**Matching a wanted minimum optical phonon frequency among crystals of two elements**

In this exercise we look among 12 crystals of two elements for one with a minimum optical phonon frequency of 23 cm⁻¹, within 5 cm⁻¹. The minimum optical phonon frequency is calculated for one candidate at a time with PBEsol in VASP.

For every candidate the volume per atom is known from earlier calculations, and the table below summarises these values.

```
candidate           volume per atom (Å³)
CsCl (P6_3/mmc)                   50.539
TiGa3 (I4/mmm)                    15.205
NbSe (NiAs type)                  17.266
TaAl2 (I4/mmm)                    16.367
SiS2 (Cc)                         22.940
Na3P (P6_3/mmc)                   22.960
AgW3 (Fm-3m)                      15.938
CoRu (P4/nmm)                     11.878
InSn3 (Cu3Au type)                26.302
Si7Sn (P-4m2)                     21.606
SnF2 (P2_12_12_1)                 17.142
TaNb3 (P4/mmm)                    17.514
```

Among crystals of two elements, earlier results show that the minimum optical phonon frequency is mostly lower when the volume per atom is larger, which gives us a sensible order in which to test the candidates.

We start with SiS2, whose minimum optical phonon frequency comes out as 55 cm⁻¹.

The result lies above the target. Following the rule of thumb, we pick a crystal whose volume per atom is larger, namely InSn3 (26.302 Å³), and obtain 21 cm⁻¹.

So InSn3 is the crystal we were looking for, with a value of 21 cm⁻¹, found after two runs.